**Setting the volume per atom of Si2SnC (Pmm2) by varying the pressure**

Which pressure gives Si2SnC (Pmm2) a volume per atom of 16.76 Å³, within 0.06 Å³? We address this with r2SCAN calculations in GPAW 26.7.0. Calculations are available only at 0, 1.5, 3 and 4.5 GPa.

We start at 0 GPa. This gives 17.31 Å³. The current result is too high. It is known that pressure lowers the volume per atom. This points to 1.5 GPa, which yields 16.79 Å³. It matches 16.76 Å³ within the tolerance. The search ends after two runs.